## Control of band gap in SrZrN2 (R-3m) by biaxial strain in the (0001) plane

For SrZrN2 (R-3m), the biaxial strain in the (0001) plane is varied until the calculated band gap equals 1.26 eV within 0.01 eV. All runs use HSE06 in VASP 6.6.1. Calculations are available only at the following settings: 0, +1.2, +2.4 and +3.6 %.

An initial run is made at 0 % and gives 1.15 eV. The first run used the setting at one end of the available range, and its result was too low. Only settings on one side therefore remain, and the next run uses +2.4 %. It gives 1.26 eV. This meets the tolerance, and the search is complete after two runs.